# Na2GaCoO4 (P-3m1): adjusting pressure to reach a set band gap

The question was at which pressure the band gap of Na2GaCoO4 (P-3m1) reaches 1.19 eV, within 0.01 eV. We answered it with PBE calculations in VASP. The possible settings were 0, 5, 10, 15 and 20 GPa, and runs were restricted to these.

The first run, at 0 GPa, gave 1.01 eV. After the first run at the end of the range gave too low a value, the only settings left were on one side of it. We ran 5 GPa next. The result was 1.08 eV. Drawing a straight line through the last two results put the target near 12.9 GPa. The closest setting we could use was 15 GPa. It gave 1.19 eV. That result met the target of 1.19 eV, and no further runs were made.